### Determination of the share of Cd replaced by Zn at which Cd4TeSeS2 (Pm) reaches a target mean nearest-neighbour distance

Objective: find the share of Cd replaced by Zn at which the mean nearest-neighbour distance of Cd4TeSeS2 (Pm) reaches 2.453 Å within 0.005 Å. Each run is a Stillinger-Weber calculation in LAMMPS. Runs are available only at the following settings: 0, 37.5, 50, 75 and 100 %.

At 37.5 %, the calculated value is 2.477 Å.

Since the value exceeds the target and a single point gives no slope, a run at 75 % follows. Result: 2.442 Å.

The target lies between the results at 37.5 % and 75 %. The next run is at 50 %, which lies between them, and gives 2.468 Å.

The search ends without a setting that satisfies the tolerance. Adjacent settings 50 % and 75 % bracket the target of 2.453 Å, but both miss it by more than the tolerance. 75 % comes closest, with 2.442 Å. By linear interpolation, the target would be reached at about 64 %.